## Finding the pressure that gives LaHfNO2 (Pmma) a target mean nearest-neighbour distance

At which pressure does the mean nearest-neighbour distance of LaHfNO2 (Pmma) come to 2.1286 Å, within 0.0010 Å? This was determined from PBEsol calculations in VASP. Apart from 0, 2.5, 5 and 7.5 GPa, no settings are accessible to the runs.

The initial run was done at 0 GPa and yields 2.1362 Å. The value so far is too high. Since pressure usually brings the atoms closer together, the next run uses 2.5 GPa, which gives 2.1283 Å. The target of 2.1286 Å is thus met within tolerance, and the search stops here.